This study searches among 11 crystals that contain lithium for one with a density of 4.53 g/cm³, to within 0.20 g/cm³, calculating candidates one by one with PET-OMAD-S in UPET.

The mean atomic mass is already known for each candidate and is listed in the following table.

```
candidate            mean atomic mass (u)
Li2BC2 (I4/mmm)                      9.74
SrLi2Ta2S7 (I4/mmm)                 57.32
LiLaAg2 (P4/mmm)                    90.40
LiB (P6_3/mmc)                       8.88
LiSbTe2 (R-3m)                      95.97
KLiZnS2 (I-4m2)                     35.11
LiPN2 (I-42d)                       16.48
Li3As (Fm-3m)                       23.94
Li2CdIr (F-43m)                     79.63
Li2PdH4 (I4/mmm)                    17.76
LiYZnP2 (Pmmm)                      44.63
```

Previous work on crystals that contain lithium indicates that a higher mean atomic mass usually accompanies a higher density. This relation helps decide which candidate to try next.

We begin with Li2BC2, for which the calculation gives 1.70 g/cm³. To raise the value toward the target, we move to a higher mean atomic mass with SrLi2Ta2S7, whose mean atomic mass is 57.32 u. Its result is 4.82 g/cm³. A straight line through the last two results puts the target at a mean atomic mass of about 52.90 u. Of the crystals left, LiYZnP2 comes nearest (44.63 u), and it gives 4.57 g/cm³. This crystal meets the requirement, and the search is complete after three runs.